**Search among crystals with the zinc-blende structure for a given minimum direct gap**

Among 13 crystals with the zinc-blende structure, the search looks for a minimum direct gap of 1.423 eV, within 0.100 eV. Each candidate is calculated in turn with WC in FLEUR. All crystal structures had first been relaxed with PBEsol. The table gives the known mean atomic mass for every candidate.

\begin{tabular}{lr}
\hline
candidate & mean atomic mass (u) \\
\hline
CdSe & 95.69 \\
HfC & 95.25 \\
MgSe & 51.64 \\
CdS & 72.23 \\
BeS & 20.54 \\
MgO & 20.15 \\
GaAs & 72.32 \\
MgTe & 75.95 \\
AlAs & 50.95 \\
TiGe & 60.25 \\
GaN & 41.87 \\
ZnO & 40.69 \\
ScAs & 59.94 \\
\hline
\end{tabular}

Earlier results for crystals with the zinc-blende structure show that those with a higher mean atomic mass mostly have a smaller minimum direct gap. This guides the choice here.

1. First: MgSe, with a minimum direct gap of 2.497 eV.
2. Too high, so next is CdS, with its higher mean atomic mass (72.23 u). It comes out at 0.977 eV.
3. On a straight line through the last two points, the target lies near a mean atomic mass of 66.19 u. TiGe (60.25 u) is nearest and yields 0.153 eV.
4. For TiGe, the result moved away from the target. Mean atomic mass does not tell the whole story, so the search continues. To bring the value up, ScAs follows, whose mean atomic mass of 59.94 u is lower. Result: 1.480 eV.

The match to 1.423 eV identifies this crystal as the one sought. Four runs were made in all.